At which strain along [110] under uniaxial stress does the uniaxial stress of W7Mo (P-4m2) equal -6.4 GPa, within 0.6 GPa? EAM calculations in LAMMPS 22 Jul 2025 are used to answer this. Runs are available at -2, -1, +1 and +2 % and at no intermediate or further settings.

The first calculation is done at -1 % and gives -3.2 GPa. So far the result is too high. From physics, more stretching needs more tensile stress. Accordingly, -2 % was run next, and it gave -6.4 GPa. This is within the tolerance, so the search ends after two runs.